Which of 14 crystals that contain indium has an effective electron mass of 0.087 mₑ, within 0.020 mₑ? The effective electron mass was calculated with r2SCAN in VASP, one candidate at a time. The geometries used here come from an earlier relaxation with PBEsol, not with the method that produced the tabulated values.

For reference, here is the minimum direct gap of every candidate, taken from previous calculations.

\begin{tabular}{lr}
\hline
candidate & minimum direct gap (eV) \\
\hline
AlInSbP (P3m1) & 0.4 \\
Sc6AlInN8 (P-42m) & 2.7 \\
AlGa2InSb4 (Cm) & 0.4 \\
Sc2Al2InN5 (I4/mmm) & 1.2 \\
In2PBr (Pmn2\_1) & 1.5 \\
KInH2O2 (Pm) & 0.4 \\
ScGaInN3 (P3m1) & 2.3 \\
Ba2YInSe5 (Cmc2\_1) & 1.6 \\
YSc2InN4 (R3m) & 2.0 \\
YGa2InO6 (R3) & 3.3 \\
InB2N3 (P3m1) & 0.7 \\
GaInN2 (Cm) & 1.1 \\
Al5InAs4P2 (Pmm2) & 1.7 \\
Cs2LiInCl6 (P4/mmm) & 1.7 \\
\hline
\end{tabular}

The choice is guided by earlier results for crystals that contain indium. In these, crystals with a larger minimum direct gap mostly also have a larger effective electron mass.

The search begins with YSc2InN4, which gives 0.434 mₑ. The result lies above the target. We therefore moved to a smaller minimum direct gap and tried AlInSbP (0.4 eV), which gives 0.106 mₑ. So this is the crystal we were after, and no further candidates need checking.